# The strain along [001] under uniaxial stress at which SiO2 (P4_12_12) reaches a target transverse strain

The aim is to find the strain along [001] under uniaxial stress that gives SiO2 (P4_12_12) a transverse strain of 0.42 %, to within 0.04 %. We run calculations with Tersoff in LAMMPS to find it. The runs are limited to -2, -1, +1 and +2 %.

At +2 %, the first run gives -0.43 %.

It is known that a crystal that is stretched in one direction usually shrinks across it. The current value is too low, so the next setting was -1 %. This run gave 0.20 %.

From the last two runs, a straight line puts the target near -2.0 %. We use -2 %, which is nearest. This gives 0.41 %.

That is close enough to the target of 0.42 %. The search stops here.

Every run from the steps above appears in the table below, with the first run at the top.

```
strain (%)	transverse strain (%)
2	-0.43
-1	0.20
-2	0.41
```